Biaxial strain in the (001) plane needed for a target in-plane stress in AlGa3O6 (Cm)

Target: an in-plane stress of 5.658 GPa for AlGa3O6 (Cm), within 0.900 GPa. Setting varied: biaxial strain in the (001) plane. Method: LDA in SIESTA 5.4.2. The data set covers -3, -1.5, +1.5 and +3 % and no other settings.

The search begins at −3 %, with a result of −8.539 GPa. The last value was too low. It is known that more stretching needs more tensile stress. The next run therefore uses +1.5 %, and the result is 5.064 GPa. This is close enough to 5.658 GPa. The search is complete.